The aim was to find the strain along [100] under uniaxial stress at which the volume per atom of ZnHg2Te3 (Imm2) came to 34.59 Å³, within 0.02 Å³. The runs used PBE in CP2K. Only a fixed set of settings was available for the simulations: -2.25, -1.5, -0.75 and 0 %.

At 0 %, the starting point, the result was 34.69 Å³. The value so far was too high. Since stretching a crystal usually gives it more volume, the next run used −1.5 %, which gave 34.49 Å³. A linear estimate from the last two runs put the target near −0.75 %, so the run was made at −0.75 %, the closest setting available. It gave 34.59 Å³. This result fell within the tolerance, so no further runs were needed. In all, the search took three runs.